### Search over pressure for a target lattice parameter a of BeTe (NiAs type)

Calculations with WC, performed in GPAW, were used to establish at which pressure the lattice parameter a of BeTe (NiAs type) came to 3.658 Å within a tolerance of 0.010 Å. The calculations were restricted to 0, 5, 10 and 20 GPa, and no other settings were available.

Starting at 0 GPa, the calculation gave a value of 3.809 Å. The current value was too high, and because pressure usually shortens the lattice parameters, the search turned to the side this implied. At 5 GPa the result was 3.728 Å. From a linear estimate based on the last two runs, the target was expected at about 9.3 GPa. The next run, at 10 GPa, gave 3.664 Å. This met the target of 3.658 Å within the tolerance, and no further runs were made.